At which biaxial strain in the (0001) plane does the volume per atom of Co4SiGe3 (R3) come to 12.217 Å³, within 0.030 Å³? We answered this with PBE calculations in VASP. Only 0, +1, +2 and +3 % are available as settings for the runs.

At +3 %, the result is 12.561 Å³.

The current result is too high. Because stretching a crystal usually gives it more volume, the search moved to +1 %, which gave 12.217 Å³.

The result is close enough to 12.217 Å³, so no further runs were needed.